The aim is to establish, by r2SCAN calculations in VASP 6.6.1, the share of P replaced by Sb at which the density of Nb2Cd3P4 (P-43m) equals 6.1 g/cm³ to within 0.1 g/cm³. Only the settings 0, 25, 50, 75 and 100 % are available for calculation.

A first calculation at 25 % yields 5.8 g/cm³. This is too low, and a single run does not show which way to go, so a second run was made at 75 %. It gives 6.3 g/cm³. The last two runs, joined by a straight line, point to about 55 %. The run at 50 %, the nearest available, gives 6.1 g/cm³. This is within tolerance of the target, so the search ends after three runs.

The following table summarises every run, in the sequence in which each was made.

```
share replaced (%)  density (g/cm³)
25                              5.8
75                              6.3
50                              6.1
```